## Choosing the biaxial strain in the (110) plane for a wanted mean nearest-neighbour distance of KZnF3 (cubic perovskite)

Question: at which biaxial strain in the (110) plane does the mean nearest-neighbour distance of KZnF3 (cubic perovskite) reach 2.1941 Å, within 0.0003 Å? Calculations with WC in GPAW answer it. Calculations can be done at -1.2, 0, +1.2 and +2.4 % and at no other settings.

The search starts at 0 %, which gives 2.1931 Å. Because stretching a crystal usually moves its atoms apart, a value that is too low points to +2.4 % as the next setting. It gives 2.1940 Å. This is within tolerance of the target, so the search ends.